On the share of Hf replaced by Zr required for a chosen mean nearest-neighbour distance in Hf3Te2Se2S2 (C2)

Using VASP at the r2SCAN+D3(BJ) level, we search for the share of Hf replaced by Zr at which Hf3Te2Se2S2 (C2) attains a mean nearest-neighbour distance of 2.630 Å, to within 0.001 Å. Runs are available exclusively at 0, 33.3, 66.7 and 100 %, and no intermediate settings were examined.

An initial run at 33.3 % yields 2.636 Å.

As the result lies above the target and the direction of change is not yet known, a second calculation is carried out at 0 %. It gives 2.630 Å.

As this matches 2.630 Å within the tolerance, the procedure is complete after two runs.